Target: volume per atom of MoSe2 (P6_3/mmc) equal to 21.55 Å³ within 0.07 Å³, varying biaxial strain in the (0001) plane. Method PET-MAD-S 1.6+D3(BJ), code UPET. The setting can only take the values 0, +1.2, +2.4 and +3.6 %.

The initial calculation at 0 % gives 20.72 Å³. The last value is too low, and stretching a crystal usually gives it more volume. The next setting is therefore +1.2 %, with a result of 21.08 Å³. A straight-line estimate through the last two runs gives about +2.8 %. Running the nearest setting, +2.4 %, yields 21.41 Å³. Continuing in the same direction to +3.6 % gives 21.77 Å³. The search ends without a setting inside the tolerance. 21.55 Å³ lies between the results of the neighbouring settings +2.4 % and +3.6 %. Of the two, +2.4 % is closer, with 21.41 Å³. Drawing a straight line between both results gives about +2.9 % at the target.

For reference, here are the runs in the sequence they were done.

```
strain (%)  volume per atom (Å³)
0                          20.72
1.2                        21.08
2.4                        21.41
3.6                        21.77
```